# Adjustment of strain along [0001] under uniaxial stress to reach a target uniaxial stress in Ni3P3TeCl3 (R3)

The question considered here is the strain along [0001] under uniaxial stress at which Ni3P3TeCl3 (R3) attains a uniaxial stress of −0.37 GPa, with a tolerance of 0.05 GPa. Calculations with LDA, carried out in CP2K 2026.2, are used to answer it. Calculations are available only at -1.6, -0.8, +0.8 and +1.6 %.

At +1.6 %, the starting point, the calculation gives 0.45 GPa. Because more stretching needs more tensile stress, a value that is too high points to −0.8 % as the next setting. This run gives −0.22 GPa. A linear estimate from the last two runs places the target at about −1.34 %. The run is made at −1.6 %, the nearest available setting, and gives −0.46 GPa. The results for −1.6 % and −0.8 %, two neighbouring settings, enclose the target of −0.37 GPa, and no setting between them is available. Neither result is within the tolerance. The closer one is −1.6 %, with −0.46 GPa, and a straight-line estimate reaches the target at about −1.30 %.

For reference, all runs are collected in the table below in chronological order.

```
strain (%)  uniaxial stress (GPa)
1.6                          0.45
−0.8                        −0.22
−1.6                        −0.46
```